# Locating a required formation energy among crystals of four elements

Find, among 13 crystals of four elements, one with a formation energy of −2.0011 eV/atom within 0.0800 eV/atom. Each candidate is calculated in turn with PBE in GPAW. The table below lists the mean atomic mass of each candidate, known in advance.

| candidate | structure | mean atomic mass (u) |
|---|---|---|
| Ta2Mo8Si3Ge3 | C2 | 89 |
| K2FeCuF6 | P4/mmm | 31 |
| TiTa2Nb2C5 | Cm | 66 |
| HfNi3Si3Ge | Pm | 64 |
| Si3GeSn2C4 | P1 | 44 |
| TiTa2Nb2N5 | C2/m | 67 |
| K2FeCuCl6 | P4/mmm | 41 |
| PdPtPbSb | P3m1 | 158 |
| CeTi2Ge2Sb | P4mm | 84 |
| AlGaIn2Sb4 | Fmm2 | 102 |
| In6IrSn2O8 | Fm-3m | 73 |
| Ca2SiCO6 | R32 | 22 |
| SrCaSn2O6 | P4/mmm | 46 |

Earlier results for crystals of four elements show that a higher mean atomic mass mostly goes with a higher formation energy. This guides the choice.

1. We start with Ca2SiCO6: −2.4566 eV/atom.
2. The result is below the target, so we move to a higher mean atomic mass and take K2FeCuCl6, at 41 u. Result: −1.2061 eV/atom.
3. By a straight line through the last two points, the target needs a mean atomic mass near 29 u. K2FeCuF6, with 31 u, is closest among the rest and yields −2.2397 eV/atom.

After three runs, the search for −2.0011 eV/atom stops without a match. The results and the search rule require a mean atomic mass between 31 u and 41 u, and none of the remaining candidates lies in that interval. The nearest value found was −2.2397 eV/atom, for K2FeCuF6.